Which of 9 crystals of space group R32 that contain oxygen has a minimum direct gap of 3.8 eV, within 0.1 eV? The minimum direct gap is calculated with PBE in SIESTA 5.4.2, one candidate at a time.

The table below lists the candidates together with their formation energy, as obtained in earlier calculations.

```
candidate    formation energy (eV/atom)
LaAl2BO6                         -2.588
Ba2Sc3Au3O8                      -1.926
CdSiO3                           -1.744
LaGa2BO6                         -2.012
MgHfAl2O6                        -3.080
SrAl2SnO6                        -2.477
MgSnO3                           -2.107
NaLiTa2O6                        -2.791
ScAlO3                           -3.323
```

In earlier results for crystals of space group R32 that contain oxygen, the formation energy and the minimum direct gap mostly change in opposite directions: a higher formation energy is accompanied by a smaller minimum direct gap. The choice of candidates follows this trend.

For SrAl2SnO6, the first candidate, a minimum direct gap of 0.7 eV is calculated. Since the result is too low, a lower formation energy is required. The candidate ScAlO3 (-3.323 eV/atom) gives 4.4 eV. A straight line through the last two results puts the target at a formation energy of about -3.186 eV/atom. Of the candidates left, MgHfAl2O6 comes nearest, at -3.080 eV/atom. It gives 3.8 eV. This crystal is accordingly taken as the one that was looked for, and no further crystals are examined.